# Searching crystals that contain aluminium for a chosen density of states near the Fermi level

Using PBEsol in Quantum ESPRESSO, we calculate the density of states near the Fermi level of 9 crystals that contain aluminium one at a time until one reaches 0.566 states/eV per atom, within 0.020 states/eV per atom.

Previous calculations supply the mean nearest-neighbour distance for all candidates, which the table shows.

| candidate | mean nearest-neighbour distance (Å) |
|---|---|
| Al3Ru2 (I4/mmm) | 2.537 |
| Al4PN3 (P3m1) | 1.949 |
| Al6CoNiRu (P3m1) | 2.436 |
| Al4NiIrRu2 (R-3m) | 2.517 |
| Al3Pd2 (P-3m1) | 2.527 |
| TiAl4Ag2Mo (P4/mmm) | 2.698 |
| HfAlTlAs2 (P-4m2) | 2.725 |
| AlNi2W (Heusler) | 2.532 |
| VAlHN2 (P-6m2) | 1.822 |

The choice follows a trend seen in earlier results for crystals that contain aluminium. Those with a larger mean nearest-neighbour distance mostly have a higher density of states near the Fermi level.

Our first choice, Al4PN3, yields 0.061 states/eV per atom.

The result falls short, so we pick TiAl4Ag2Mo, whose mean nearest-neighbour distance is larger at 2.698 Å. We obtain 0.571 states/eV per atom.

The result lies within the tolerance of the target, which makes this the crystal we seek.